Goal: the strain along [1-100] under uniaxial stress that brings the volume per atom of Ga3Sb2As (P3m1) to 26.872 Å³, within 0.030 Å³. Each run is a calculation with PET-MAD-S 1.6 in UPET 0.3.1. For reference, the settings that can be run are 0, +1.2, +2.4 and +3.6 %. Values in between cannot be computed directly.

I start at +3.6 %, which gives 27.404 Å³.

The value so far is too high. Since stretching a crystal usually gives it more volume, the next run moves to +1.2 %, which gives 27.038 Å³.

Linearly, the last two runs point to about +0.1 %. The run at 0 %, as close as the settings allow, gives 26.862 Å³.

This lies within the tolerance of the target, so the search ends here.